# Pressure as a control on the mean nearest-neighbour distance of Mg2GeO4 (spinel)

Goal: a mean nearest-neighbour distance of 1.828 Å for Mg2GeO4 (spinel), within 0.001 Å, by choice of pressure. The runs are done with rigid-ion Morse in LAMMPS. The choice of settings is limited to 0, 3, 6 and 9 GPa.

The search begins at 0 GPa, with a result of 1.844 Å. The value so far is too high. Since pressure usually brings the atoms closer together, the next run uses 3 GPa. It gives 1.836 Å. A straight line through the last two runs reaches the target at about 6.0 GPa. The nearest available setting is 6 GPa, which gives 1.828 Å. This falls within the tolerance. The search is complete after three runs.